The question considered here is the pressure at which Si3GeO8 (Pmmm) attains a density of 5.028 g/cm³, with a tolerance of 0.010 g/cm³. Calculations with PET-OMAD-S, carried out in UPET 0.3.1, are used to answer it. Calculations are available only at 0, 5, 10 and 15 GPa.

At 0 GPa, the starting point, the calculation gives 4.780 g/cm³. Because pressure raises the density, a value that is too low points to 5 GPa as the next setting. This run gives 4.868 g/cm³. A straight line through the two most recent results suggests the target near 14.1 GPa. The closest available setting is at 15 GPa, and there the value is 5.028 g/cm³. The value is thus close enough to the target of 5.028 g/cm³, and the search concludes.